# Tuning the volume per atom of LiLu4AlSe8 (F-43m) by biaxial strain in the (110) plane

We seek the biaxial strain in the (110) plane for which the volume per atom of LiLu4AlSe8 (F-43m) equals 25.51 Å³ within 0.07 Å³. The calculations are done with PET-MAD-S 1.6 using UPET. Only the settings -2.4, -1.2, 0, +1.2 and +2.4 % were available for the runs.

A first calculation at -2.4 % returns 24.98 Å³.
The value obtained so far is too low. Since stretching a crystal usually gives it more volume, the search moves to -1.2 %. This run gives 25.30 Å³.
Fitting a straight line to the last two runs points to about -0.4 %. We take 0 % as the nearest option. The result is 25.65 Å³.
The target of 25.51 Å³ is not reached within the tolerance by any available setting. It lies between the results of the neighbouring settings -1.2 % and 0 %. The nearer result is 25.65 Å³, obtained with 0 %. A linear estimate places the target at about -0.5 %.